The task is to find, among 10 crystals that contain arsenic, a crystal with a volume per atom of 24.361 Å³. The tolerance is 0.200 Å³. The calculations use LDA in CP2K, one candidate at a time.

Before the search, the mean atomic mass is known for all candidates. Here are the values.

\begin{tabular}{lr}
\hline
candidate & mean atomic mass (u) \\
\hline
Al6As5P (Cm) & 47 \\
Ga2In2Sb3As (Pm) & 101 \\
Ga3In2As4P (R3m) & 77 \\
GaIn3As3P (Pmm2) & 84 \\
In4As3N (Pmm2) & 87 \\
Ga3InAsN3 (Cm) & 55 \\
In6As5P (P3m1) & 91 \\
In2AsP (Cm) & 84 \\
Ti2As3P2Br3 (Cm) & 62 \\
AlGa2In2As3P2 (Cm) & 68 \\
\hline
\end{tabular}

Within crystals that contain arsenic, crystals with a higher mean atomic mass mostly show a larger volume per atom. This comes from earlier results. It guides which candidate we try.

We start with Ga3InAsN3. The calculation gives 14.640 Å³. This result is too low. A crystal with a higher mean atomic mass is tried next. That is Ga2In2Sb3As, with a mean atomic mass of 101 u. It gives 29.231 Å³. A straight line through the last two results puts the target at a mean atomic mass of about 86 u. Among the remaining candidates, In4As3N comes nearest, at 87 u. It gives 23.913 Å³. The last two results define a straight line. That line reaches the target at a mean atomic mass of about 88 u. Of the candidates left, In6As5P is nearest (91 u). It yields 27.187 Å³. The closest result of the search was 23.913 Å³, found for In4As3N. By the guiding rule and the values obtained, the wanted mean atomic mass lies between 87 u and 91 u. None of the untried candidates reaches that range. The search ends at this point.